GaIn2Sb3 (Cc): adjusting the biaxial strain in the (010) plane to obtain a set volume per atom

This search looked for the biaxial strain in the (010) plane that gave GaIn2Sb3 (Cc) a volume per atom of 33.07 Å³, within 0.04 Å³. The volume per atom was calculated with PET-OMat-S+D3(BJ), using UPET. Calculations could be done only for the settings -1, -0.5, 0, +0.5 and +1 %, and no values between or beyond these were available.

At 0 %, the first calculation gave 32.85 Å³. At this point the value was too low. From physics, stretching a crystal usually gives it more volume. Following this, +0.5 % was run next and gave 33.06 Å³. The run at +0.5 % gave 33.06 Å³, which met the target of 33.07 Å³. In total, two runs were needed.